### Selecting among crystals that contain iron by maximum atomic spin moment

Which of 9 crystals that contain iron has a maximum atomic spin moment of 2.841 μB, within 0.040 μB? The candidates were calculated one at a time with optB88-vdW in SIESTA to answer this. The crystal structures used here had been relaxed beforehand with r2SCAN.

Earlier calculations give the density of states near the Fermi level of every candidate, and these values are collected in the following table.

| candidate | structure | DOS within 0.2 eV of the Fermi level (states/eV per atom) |
|---|---|---|
| Fe2IrSn | F-43m | 0.579 |
| BiFeO3 | R3m | 0.731 |
| FePbO2 | Cmcm | 0.816 |
| Fe2CoSn | F-43m | 0.725 |
| Fe2RuSn | F-43m | 0.671 |
| Fe2NiSn | F-43m | 0.697 |
| Fe2PtSn | F-43m | 0.497 |
| FeCo2Se4 | C2/m | 0.717 |
| TiFeO3 | R3c | 0.535 |

Among crystals that contain iron, a higher density of states near the Fermi level has mostly gone along with a smaller maximum atomic spin moment in earlier results, which served as a guide in this search.

The first candidate is FePbO2, whose maximum atomic spin moment comes out as 2.167 μB. Since the result lies below the target, the next candidate has a lower density of states near the Fermi level. It is Fe2RuSn, at 0.671 states/eV per atom, and it gives 2.852 μB. This is the crystal the search was looking for, so no further candidates were examined.